Suppose we need a c-axis phonon-limited resistivity at 300 K of 40 μΩ cm, within 3 μΩ cm, and have 9 crystals that contain arsenic to choose from. Using PBEsol in the unnamed plane-wave code, we calculate the c-axis phonon-limited resistivity at 300 K of one candidate after another. The table below lists the Drude plasma energy of every candidate, taken from earlier calculations.

```
candidate,Drude plasma energy (eV)
Mo2SbAs (P-6m2),4.7
TiAs (NiAs type),3.4
In2AsP (R-3m),6.7
Sc2AsS (R-3m),5.0
In3AsN2 (P3m1),2.3
SrPtAs (P6_3/mmc),4.7
Sc2AsTe (R-3m),3.9
TaAs2 (I4/mmm),8.3
BaRu2As2 (I4/mmm),3.0
```

Among crystals that contain arsenic, a higher Drude plasma energy mostly goes with a lower c-axis phonon-limited resistivity at 300 K, according to earlier results. This helps us choose.

The first candidate is In2AsP, with a c-axis phonon-limited resistivity at 300 K of 27 μΩ cm. The result is below the target, so we move to a lower Drude plasma energy. The crystal Sc2AsS, at 5.0 eV, gives 17 μΩ cm. Sc2AsS does not follow the rule of thumb, since its result is further from the target. So Drude plasma energy is only a rough guide, and the search continues. Since the value is too low, the next candidate has a lower Drude plasma energy: Mo2SbAs with 4.7 eV, giving 18 μΩ cm. Too low. We pick a crystal with a lower Drude plasma energy, Sc2AsTe (3.9 eV), and get 42 μΩ cm. That matches 40 μΩ cm closely enough, and we have found our crystal.